An extinction coefficient at 193 nm of 2.15, within 0.10, is wanted from one of 13 crystals of two elements. Calculations with r2SCAN+D3(BJ) in VASP test the candidates one after another.

We already know the minimum direct gaps from earlier calculations. They are:

```
candidate          minimum direct gap (eV)
HfS2 (P6_3/mmc)                        1.2
SiS2 (CdI2 type)                       2.3
RuO4 (C2/c)                            2.7
SnS2 (P6_3mc)                          1.9
SiSe2 (CdI2 type)                      1.5
MoSe2 (P6_3/mmc)                       1.5
Se2C (Cmce)                            2.3
ZrS2 (P6_3/mmc)                        1.1
ZrS2 (CdI2 type)                       1.8
SiO2 (CdI2 type)                       7.5
CO2 (Cmce)                             7.8
SnS2 (P6_3/mmc)                        0.6
AuCl3 (P2_1/c)                         1.5
```

Earlier results for crystals of two elements link the two properties: a larger minimum direct gap usually means a lower extinction coefficient at 193 nm. We use this to choose. We start with SiS2, which gives 1.90. This lies below the target. We move to a smaller minimum direct gap and pick ZrS2 (CdI2 type) (1.8 eV). It gives 2.09. The target was 2.15, and this crystal meets it. We stop after two runs.